To find the strain along [110] under uniaxial stress that gives MgAg (CsCl type) a Fermi velocity of 12.736 ×10⁵ m/s (within 0.004 ×10⁵ m/s), I ran SIESTA with PBE+SOC at several settings. We can only run it at -1.5, 0, +1.5 and +3 %.

The starting point was 0 %, which gave 12.727 ×10⁵ m/s.

That is too low. One run doesn't tell which way to go, so I ran a second one at −1.5 %. It gave 12.749 ×10⁵ m/s.

Neither −1.5 % nor 0 % is within the tolerance, though 12.736 ×10⁵ m/s lies between their results. They are neighbours, so nothing is left to try. The nearer one is 0 %, at 12.727 ×10⁵ m/s. A linear estimate gives about −0.6 %.